At which biaxial strain in the (100) plane does the volume per atom of MnAlFe2 (Heusler) come to 11.801 Å³, within 0.020 Å³? Runs with PET-OMat-S in UPET were made to find out. Runs were possible only at the following settings: -1, 0, +1 and +2 %.

At 0 %, the first run gave 11.467 Å³.

The next setting, +2 %, was chosen on the side indicated by the fact that stretching a crystal usually gives it more volume, as the value so far was too low. It gave 11.813 Å³. The value lay within the tolerance, which ended the search.